Selecting from sheets that contain bromine by electron affinity

Among 10 sheets that contain bromine, one with an electron affinity of 4.121 eV is sought. The tolerance is 0.070 eV. Candidates are calculated one after another with HSE06 in VASP 6.6.1. The structures used here come from an earlier relaxation with PBE+D3(BJ).

The table shows the band gap for each candidate. These values were obtained in earlier calculations.

| candidate | form | band gap (eV) |
|---|---|---|
| GaCuBr4 | 3 layers | 1.58 |
| NbIBrO | single layer | 1.88 |
| AuBr | 3 layers | 2.61 |
| MgGeBr6 | single layer | 2.62 |
| MgBr2 | 2 layers | 5.90 |
| LiCuBr2 | 4 layers | 3.67 |
| NbSe2Br2 | 2 layers | 1.87 |
| MgCdBr2Cl2 | single layer | 4.92 |
| ZrBrN | single layer | 2.64 |
| MoTe4Br | single layer | 1.62 |

Among sheets that contain bromine, a larger band gap mostly goes with a smaller electron affinity. The search uses this to pick candidates. GaCuBr4 is calculated first. It gives 4.726 eV. The target is lower than this. A larger band gap is needed. AuBr, with 2.61 eV, yields 3.423 eV. By a straight line through the last two points, the target lies near a band gap of 2.06 eV. Of the candidates left, NbIBrO is closest, with 1.88 eV. It yields 4.213 eV. The search ends without a match. The results so far place the wanted band gap between 1.88 eV and 2.61 eV. None of the untried candidates has a band gap in that range. The closest result is that of NbIBrO, at 4.213 eV. The search used three runs in total.